For ZrZn4Sb2As2 (P4/mmm), the aim is a mean nearest-neighbour distance of 2.6509 Å within 0.0030 Å, reached by varying the biaxial strain in the (001) plane. The runs use r2SCAN in the unnamed plane-wave code. Runs can be carried out at -3, -1.5, 0, +1.5 and +3 %, and at no other setting.

Starting at 0 %, the calculation returns 2.6657 Å.

It is known that stretching a crystal usually moves its atoms apart. As the result so far is too high, the search moves to -1.5 %, where the value is 2.6519 Å. This is within the tolerance, and the search ends after two runs.